I searched 10 films that contain rubidium for a minimum direct gap of 4.612 eV, with a tolerance of 0.200 eV, calculating one candidate at a time with PBEsol in GPAW.

For each candidate, the mean nearest-neighbour distance is known from earlier calculations and is shown below.

```
candidate        crystal structure    film  mean nearest-neighbour distance (Å)
RbMo3Te3(0001)              P6_3/m   9.1 Å                                2.793
CsRbSiI5Br(010)               Imm2  11.9 Å                                2.865
Rb2K3Cl5(010)                 C2/m   5.3 Å                                3.155
RbK5Cl6(010)                  C2/m   6.7 Å                                3.088
CsRbCl2(110)                P4/mmm  13.5 Å                                3.301
RbTlO(100)                  P4/nmm   5.1 Å                                2.286
RbBr(110)                rock salt  14.5 Å                                3.359
RbGeCl3(100)                P2_1/m   5.5 Å                                2.509
RbLiSe(100)                 P4/nmm  16.0 Å                                2.830
RbBSe3(010)                 P2_1/c   6.1 Å                                2.310
```

I chose the next candidate using a trend from earlier results: for films that contain rubidium, a larger mean nearest-neighbour distance mostly means a larger minimum direct gap.

First I calculated Rb2K3Cl5(010) and got 4.299 eV.

That is too low. The next candidate has a larger mean nearest-neighbour distance. It is CsRbCl2(110), at 3.301 Å, and it gives 4.610 eV.

So this is the crystal I was looking for.